Which of the crystals of space group R3m reaches the wanted bulk modulus

We searched 15 crystals of space group R3m for one with a bulk modulus of 233.13 GPa, to within 8.00 GPa. Candidates were calculated one after the other with MACE-MPA-0 in MACE. For each candidate, the volume per atom is already known from earlier calculations, as listed below.

```
candidate    volume per atom (Å³)
HfTi4Al2N7                    9.7
Al2PN                        15.2
HfTiWC2                      12.4
KNaPd4O6                     16.6
ScTaPd2Sn2                   20.8
GeSb7                        31.3
BaTiNi2Sb2                   23.0
AlIn4As3P2                   27.0
Si7GeC8                      10.8
LuScO3                       13.3
ZrWSiC                       14.2
CaSiGe                       22.7
ScCdSbS                      30.9
Mn2Hg2SeS3                   25.6
Al3Ga2As3P2                  22.4
```

In earlier results for crystals of space group R3m, the volume per atom and the bulk modulus mostly move in opposite directions, so that a larger volume per atom goes with a lower bulk modulus. We use this to pick candidates. The first candidate is Mn2Hg2SeS3, whose bulk modulus comes out as 43.15 GPa. The value lies below the target. A crystal with a smaller volume per atom is therefore next: HfTi4Al2N7, whose volume per atom is 9.7 Å³. It gives 235.42 GPa. With this result, the crystal is identified after two runs.